The density of 12 crystals of space group Cmcm is calculated one candidate after another with PET-MAD-S 1.6 in UPET, until one is within 0.200 g/cm³ of 6.481 g/cm³.

The following table gives the known mean atomic mass of every candidate.

```json
[
  {"candidate": "HfTiCu2Ge2", "mean atomic mass (u)": 83.1},
  {"candidate": "Ca2AuP", "mean atomic mass (u)": 77.0},
  {"candidate": "CsYHgSe3", "mean atomic mass (u)": 109.9},
  {"candidate": "TlI", "mean atomic mass (u)": 165.6},
  {"candidate": "K2PdAs2", "mean atomic mass (u)": 66.9},
  {"candidate": "CdSO4", "mean atomic mass (u)": 34.7},
  {"candidate": "YAg", "mean atomic mass (u)": 98.4},
  {"candidate": "KY2CuS4", "mean atomic mass (u)": 51.1},
  {"candidate": "Sc2SnO5", "mean atomic mass (u)": 36.1},
  {"candidate": "Au2PbP2", "mean atomic mass (u)": 132.6},
  {"candidate": "TaBiO4", "mean atomic mass (u)": 75.7},
  {"candidate": "LiAgPdH2", "mean atomic mass (u)": 44.6}
]
```

Earlier results for crystals of space group Cmcm show that those with a higher mean atomic mass mostly have a higher density. This was used to guide the choice. Starting with Au2PbP2, the calculated density is 10.411 g/cm³. Since the value is too high, the next candidate should have a lower mean atomic mass. K2PdAs2 (66.9 u) is chosen and gives 3.934 g/cm³. From the last two results, a linear estimate gives roughly 92.7 u for the mean atomic mass. The candidate left that comes nearest is YAg (98.4 u). It gives 6.609 g/cm³. The result matches the target of 6.481 g/cm³, so this is the crystal sought. The search took three runs.